LiGaS2 (Pna2_1): thickness of a film with (010) faces needed for a given mean nearest-neighbour distance

Target: a mean nearest-neighbour distance of 2.2982 Å (within 0.0030 Å) for LiGaS2 (Pna2_1). The thickness of a film with (010) faces is varied and each setting is calculated with PBEsol in GPAW. The entries for this crystal cover 3.9, 7.9, 11.8 and 15.8 Å and no other settings.

First run: 7.9 Å, giving 2.2706 Å. The value is below the target. With one point the direction is unknown, so the next run is at 15.8 Å, giving 2.2964 Å. This value is close enough to 2.2982 Å, so no further runs are needed. Total: two runs.